This section looks for the shear strain between [010] and [100] that gives AlGa2In3P6 (Pm) a mean nearest-neighbour distance of 2.416 Å, within 0.001 Å. All runs use PET-OMat-S in UPET 0.3.1. Calculations are available only at 0, +2.25, +4.5 and +6.75 %.

At 0 %, the first run gives 2.429 Å. A value that is too high came from the first run. That run used a setting at the end of the range. The remaining candidates all lie on one side. +4.5 % comes next. The result is 2.421 Å. A straight line through the last two runs reaches the target at about +7.3 %. The nearest available setting is +6.75 %. It gives 2.416 Å. This is within the tolerance. The search ends here.